A maximum atomic spin moment of 6.9 μB is wanted, within 0.1 μB. The candidates are 9 crystals of space group I4_1/amd. Each is calculated in turn, with PBE+U in VASP.

For each candidate, volume per atom has already been calculated. The results are given in the table.

| candidate | volume per atom (Å³) |
|---|---|
| FeAl2O4 | 10.0 |
| Fe2Tc2O7 | 11.6 |
| GdNi9Ge2 | 12.8 |
| EuCoRh8Si2 | 15.2 |
| GdPbBi | 30.2 |
| FeRh2O4 | 11.7 |
| EuCo9Ge2 | 13.0 |
| Co2Hg2OF6 | 13.6 |
| EuAg2O2 | 17.3 |

The choice is guided by earlier results for crystals of space group I4_1/amd. In these, a larger volume per atom mostly went with a larger maximum atomic spin moment. For FeAl2O4, taken first, a maximum atomic spin moment of 3.7 μB is found. This is too low. So a crystal with a larger volume per atom is taken next: EuAg2O2, with 17.3 Å³. It gives 6.7 μB. The result is too low. A larger volume per atom is therefore sought. GdPbBi is chosen (30.2 Å³), and it gives 7.0 μB. The crystal sought has therefore been found.